We now ask at which biaxial strain in the (010) plane the maximum zone-centre phonon frequency without LO shift of SnSiO4 (Cmmm) reaches 928.87 cm⁻¹, to within 2.00 cm⁻¹, and we answer this with calculations using rigid-ion Morse in LAMMPS 22 Jul 2025. We should keep in mind that runs are possible only at -1, -0.5, 0, +0.5 and +1 %.

The search opens with a run at 0 %, which gives 938.81 cm⁻¹.

That lies above the target. With only one run we do not yet know which way to move, so we add a run at +1 %, which yields 921.14 cm⁻¹.

Fitting a straight line to the last two points, we expect the target at about +0.56 %, so the next run is at +0.5 %, the nearest available setting. It yields 929.65 cm⁻¹.

That falls within the tolerance, so no further runs are needed, and the search is complete after three runs.